## Finding the right biaxial strain in the (010) plane for a chosen band gap in Si2GeO6 (C222)

We look for the biaxial strain in the (010) plane that gives Si2GeO6 (C222) a band gap of 4.55 eV, within 0.02 eV. Each run is a PBEsol calculation in Quantum ESPRESSO. Runs were possible at a fixed set of settings only. These were -2, -1, 0, +1 and +2 %.

At +1 %, the calculation gives 4.58 eV.

That is too high. One run does not show which way to go, so we try +2 %. It gives 4.50 eV.

The best the search can offer is +1 %, with 4.58 eV. It is not within the tolerance. The target of 4.55 eV lies between the results for the neighbouring settings +1 % and +2 %. On a straight line between those results, it would be reached at about +1.4 %.